## Selection among crystals that contain oxygen by minimum direct gap

Candidates: 15 crystals that contain oxygen. The minimum direct gap of each is calculated in turn with HISS+SOC in the unnamed plane-wave code until one reaches 6.904 eV within 0.300 eV. Volume per atom for each candidate, from earlier calculations:

| candidate | volume per atom (Å³) |
|---|---|
| SiSn3O8 (Cmmm) | 10.6 |
| SrPtS2O (Cmcm) | 19.6 |
| CdO (wurtzite) | 16.0 |
| MgSb2O6 (C2/m) | 12.1 |
| MgV2O6 (C2/m) | 13.0 |
| Ba2ZnWO6 (Fm-3m) | 13.2 |
| MgNb2O6 (C2/m) | 12.2 |
| PbO (rock salt) | 17.3 |
| Sr2ZnWO6 (I4/m) | 12.3 |
| MgP2O6 (C2/m) | 11.2 |
| BeO (rock salt) | 5.8 |
| BaW2O6 (C2/m) | 14.9 |
| BaO (P6_3/mmc) | 24.5 |
| GeSn3O8 (Cmmm) | 11.1 |
| Ca2ZnWO6 (I4/m) | 11.6 |

For crystals that contain oxygen, earlier results show that those with a larger volume per atom mostly have a smaller minimum direct gap. The next candidate is chosen on this basis.

1. CdO is calculated first. Its minimum direct gap is 1.866 eV.
2. The result is below the target, so the next candidate has a smaller volume per atom: SiSn3O8, at 10.6 Å³. It gives 4.804 eV.
3. From a straight line through the two latest results, the target corresponds to a volume per atom of about 6.7 Å³. The next candidate is BeO, at 5.8 Å³, with a result of 12.270 eV.

After three runs, the search ends with no crystal found. On the evidence and the guiding rule, the required volume per atom lies between 5.8 Å³ and 10.6 Å³, and no remaining candidate has a volume per atom in that range. The nearest value obtained was that of SiSn3O8, 4.804 eV.